### A search among films with (001) faces for a chosen ionisation energy

In this section, 17 films with (001) faces were searched for one with an ionisation energy of 6.822 eV to within 0.100 eV. The runs were made one after another with LDA in CP2K. Before these calculations, the structures had been relaxed with a different method, PBE. Previous calculations supplied the band gap of all candidates, which are set out in the following table.

| candidate | crystal structure | film | band gap (eV) |
|---|---|---|---|
| PbSeO3(001) | P2_1/m | 12.8 Å | 3.107 |
| KSbSe2(001) | P2/c | 6.3 Å | 1.012 |
| SiGe6(001) | C2/m | 9.2 Å, H-capped | 0.765 |
| Mg2ZnO3(001) | Immm | 9.1 Å | 1.121 |
| MgZnO2(001) | I4_1/amd | 6.5 Å | 1.119 |
| Sc4InN5(001) | I4/m | 9.1 Å | 1.095 |
| ScAlO3(001) | C2/m | 19.2 Å | 3.671 |
| CaZnF4(001) | I4_1/a | 5.6 Å | 4.882 |
| Si2Ge(001) | C2/m | 13.5 Å, H-capped | 0.719 |
| ZrO2(001) | I4_1/amd | 10.8 Å | 2.963 |
| Al2O3(001) | C2/m | 11.0 Å | 2.583 |
| NaVO3(001) | C2/c | 5.6 Å | 3.050 |
| AlGaS3(001) | C2/m | 20.6 Å | 1.208 |
| Sc2AlN3(001) | Immm | 13.9 Å | 0.597 |
| Si(001) | Ia-3 | 6.7 Å, H-capped | 0.708 |
| GaInO3(001) | C2/m | 17.9 Å | 0.353 |
| MgGeO3(001) | C2/m | 5.9 Å | 2.059 |

Among films with (001) faces, a larger band gap had mostly gone with a higher ionisation energy in earlier results. The choice of candidates followed this trend.

1. For Si2Ge(001), the first candidate, the ionisation energy was 4.272 eV.
2. This was too low, so a crystal with a larger band gap was taken next: NaVO3(001), whose band gap was 3.050 eV. It gave 7.486 eV.
3. A straight line through the two most recent results met the target at a band gap of about 2.568 eV. Since Al2O3(001) came nearest with 2.583 eV, it was taken next and gave 6.877 eV.

This result met the target of 6.822 eV within the tolerance, so the crystal sought had been identified after three runs.